Question: at which pressure does the lattice parameter a of Ga5As3N2 (Imm2) reach 3.6466 Å, within 0.0080 Å? Calculations with LDA in SIESTA 5.4.2 are used to find out. The available settings are 0, 3, 6 and 12 GPa, and no others can be run.

Run 1, at 12 GPa, yields 3.4904 Å. Current value too low. As pressure usually shortens the lattice parameters, 6 GPa is the setting to try now. It gives 3.5507 Å.

Drawing a straight line through the two latest results points to roughly -3.5 GPa. At 0 GPa, the nearest setting, the value is 3.6493 Å. Close enough to 3.6466 Å. Stopped after three runs.

Each run from the steps above appears here in sequence.

| pressure (GPa) | a (Å) |
|---|---|
| 12 | 3.4904 |
| 6 | 3.5507 |
| 0 | 3.6493 |